Which of 14 crystals that contain aluminium reaches a transverse speed of sound of 2.52 km/s, within 0.09 km/s? To answer this, the transverse speed of sound is calculated with WC in GPAW 26.7.0, one candidate after another. The table below lists the candidates together with their mean atomic mass, which is already known.

| candidate | structure | mean atomic mass (u) |
|---|---|---|
| Al3P2N | P3m1 | 26.2 |
| LaAlGa | P-6m2 | 78.5 |
| AlP | rock salt | 29.0 |
| AlInAs2 | P-4m2 | 72.9 |
| AlB2AsP2 | I-4m2 | 30.9 |
| Al2TeSeS | Cc | 58.5 |
| Al3AsP2 | I-4m2 | 36.3 |
| GaAlSb2 | P-4m2 | 85.1 |
| AlP | zinc blende | 29.0 |
| AlP | wurtzite | 29.0 |
| AlGaB2As4 | P-42m | 52.3 |
| Al2SbAs | P-4m2 | 62.7 |
| AlGaTeSeS | Cc | 67.1 |
| Al4As3P | Amm2 | 45.5 |

Earlier results for crystals that contain aluminium show that those with a higher mean atomic mass mostly have a lower transverse speed of sound, and this trend guides the choice of candidates. For the first candidate, AlP (zinc blende), the result is 4.41 km/s. The result lies above the target, so the next candidate should have a higher mean atomic mass. This is AlInAs2, whose mean atomic mass is 72.9 u, and it yields 2.60 km/s. With this result, the crystal in question is identified as the one that was sought, after two runs in total.